Search over 12 crystals that contain mercury for a volume per atom of 25.423 Å³, within 0.700 Å³. One WC calculation per candidate, run in GPAW.

Each candidate's mean atomic mass is known in advance, as follows:

```
candidate           structure  mean atomic mass (u)
HgAs2O6                 P-31m                  49.6
BeCd2HgTe4               Pmm2                 118.1
LiHg                CsCl type                 103.8
CdHgS2                 P6_3mc                  94.3
Cd2HgF6                 P-3m1                  59.9
HgZnTe2                  P3m1                 130.3
LiMg2Hg               Heusler                  64.0
Zn2Hg2SeS3               P3m1                  88.4
RbHgF3       cubic perovskite                  68.6
GaHgSe2                  R-3m                 107.1
Zn3Hg3Se2S4              P3m1                  90.3
MgHgTeSe                 P3m1                 107.9
```

Earlier results for crystals that contain mercury show that those with a higher mean atomic mass mostly have a larger volume per atom. This guides the choice of the next candidate.

1. First candidate: MgHgTeSe, volume per atom 30.509 Å³.
2. Too high, so a crystal with a lower mean atomic mass is next: Zn3Hg3Se2S4 (mean atomic mass 90.3 u). It gives 23.400 Å³.
3. A linear estimate puts the target at a mean atomic mass of about 95.3 u. CdHgS2 comes nearest with 94.3 u and yields 25.178 Å³.

That is within the tolerance around the target of 25.423 Å³, so this crystal is the answer. The search took three runs.